Among 14 crystals of space group P-4m2, I searched for one with a Young's modulus of 103.04 GPa, within 3.00 GPa. The calculations used PET-MAD-S 1.6 in UPET 0.3.1, one candidate per run. Here is the mean nearest-neighbour distance of each candidate, taken from earlier calculations.

```
candidate    mean nearest-neighbour distance (Å)
In4Sb3N                                     2.61
Rb3KBi8                                     3.50
Sr3CaHg2Sn2                                 3.41
In2AsP                                      2.59
Si3Sn                                       2.44
MgZnSe2                                     2.49
GeSn2C                                      2.35
NaIn3Sb2Te2                                 2.85
GaAlAs2                                     2.46
Hg2SeS                                      2.61
Li2Zn2SbP                                   2.55
Y3Si2F                                      2.61
Si3C                                        2.05
RbYCdN2                                     2.49
```

Earlier results tell us something about crystals of space group P-4m2. When the mean nearest-neighbour distance is larger, the Young's modulus is mostly lower. I relied on that.

I started with Sr3CaHg2Sn2, which gives 73.60 GPa. The value is too low. Next came NaIn3Sb2Te2, with a smaller mean nearest-neighbour distance of 2.85 Å. That gives 17.09 GPa. With NaIn3Sb2Te2, the rule of thumb failed. Other factors besides mean nearest-neighbour distance matter here. To bring the value up, we choose a crystal with a smaller mean nearest-neighbour distance, namely Si3C (2.05 Å). The result is 195.08 GPa. A straight line through the last two results puts the target at a mean nearest-neighbour distance of about 2.46 Å. GaAlAs2 comes nearest among those left, at 2.46 Å. It gives 99.84 GPa. From the last two runs, a linear estimate gives a mean nearest-neighbour distance of roughly 2.45 Å. Si3Sn has 2.44 Å, the nearest of those left. The result is 104.65 GPa. The answer is Si3Sn, at 104.65 GPa.